PBEsol calculations in VASP 6.6.1 are used to find the share of Hg replaced by Mg at which the volume per atom of CdHgTeS (P3m1) equals 29.426 Å³ to within 0.050 Å³. Runs are available at 0, 16.7, 50, 83.3 and 100 % and at no other settings.

A first calculation at 100 % returns 28.532 Å³.

With the starting setting at the edge of what is available and its result below the target, the search can only proceed in one direction. It moves to 50 %, where the calculation returns 28.936 Å³.

Since the last step helped but did not go far enough, we move on in the same direction to 0 %. The result is 29.573 Å³.

Fitting a straight line through the last two runs, we expect the target near 12 %. The closest setting available is 16.7 %, and there the result is 29.437 Å³.

This is within the tolerance, so the search is complete.